## Search of crystals that contain chlorine for a wanted density

Which of these 11 crystals that contain chlorine has a density of 2.391 g/cm³, give or take 0.090 g/cm³? One candidate at a time, LDA calculations in ABINIT answer that.

The table lists the known mean atomic mass for each candidate.

| candidate | structure | mean atomic mass (u) |
|---|---|---|
| Al2Cl | antifluorite | 29.8 |
| Li3ClO | Pm-3m | 14.5 |
| BiClO | P4/nmm | 86.8 |
| KCl | CsCl type | 37.3 |
| LiCl | rock salt | 21.2 |
| SrCl2 | fluorite | 52.8 |
| CaCl2 | rutile | 37.0 |
| AlCl | rock salt | 31.2 |
| CsPbCl3 | cubic perovskite | 89.3 |
| CaCl2 | Pnnm | 37.0 |
| CuCl2 | P4/mmm | 44.8 |

Going by earlier results for crystals that contain chlorine, those with a higher mean atomic mass mostly have a higher density. This guides which one to try.

I began with AlCl and got a density of 2.095 g/cm³. To bring the value up, CaCl2 (rutile) is next, as its mean atomic mass is higher (37.0 u). The result is 2.328 g/cm³. Done: CaCl2 (rutile) gives 2.328 g/cm³, close enough to 2.391 g/cm³, after two runs.